We look for the pressure at which Hf (hcp) has a shortest interatomic distance of 3.04 Å. A deviation of up to 0.01 Å is accepted. Each run is a PBE calculation with the unnamed code. Runs are only possible at -2, -1, 0, 3, 7, 15, 30, 50, 75 and 100 GPa.

The search begins at -2 GPa, with a result of 3.16 Å. The last result is too high. The relevant physics is that pressure usually brings the atoms closer together. 3 GPa lies on the side this suggests. Its result is 3.11 Å. A straight line through the last two runs reaches the target at about 10.0 GPa. The nearest available setting is 7 GPa, which gives 3.08 Å. Drawing a straight line through the last two results gives about 12.3 GPa. The next run is at 15 GPa, the nearest option. The result is 3.02 Å. No setting reaches the target of 3.04 Å. The results for 7 GPa and 15 GPa lie on either side of it. Neither is within the tolerance. The closest is 15 GPa, with 3.02 Å. A straight line between the two results reaches the target at about 12.3 GPa.

The table below lists every run described above, in the order it was made.

| pressure (GPa) | shortest distance (Å) |
|---|---|
| -2 | 3.16 |
| 3 | 3.11 |
| 7 | 3.08 |
| 15 | 3.02 |